From 10 crystals of space group Pm that contain germanium, a crystal with a longitudinal speed of sound of 4.90 km/s, within 0.09 km/s, is to be found. Candidates are calculated singly with SevenNet-l3i5 in SevenNet.

Earlier calculations give the following values of volume per atom for the candidates.

```
candidate	volume per atom (Å³)
CoNiCuGe2	13.00
Pd4Si3Ge	15.53
CoNi3Si3Ge	12.39
Ni6Pd2Si3Ge	12.25
Ti4Ni4Si3Ge	13.43
ZrHfGeSnO8	12.10
Si5GeSn2	24.22
PdPt3Ge4	16.88
Si2Ge11Sn3	25.46
Ni6Ru2Si3Ge	11.99
```

For crystals of space group Pm that contain germanium, earlier calculations indicate that the longitudinal speed of sound is mostly lower where the volume per atom is larger. Candidates are selected with this in mind.

The search starts with CoNiCuGe2, for which 5.12 km/s is obtained.

The result is too high. Pd4Si3Ge, whose volume per atom is larger at 15.53 Å³, follows and gives 4.92 km/s.

This matches 4.90 km/s within the tolerance, so the search is concluded with this crystal.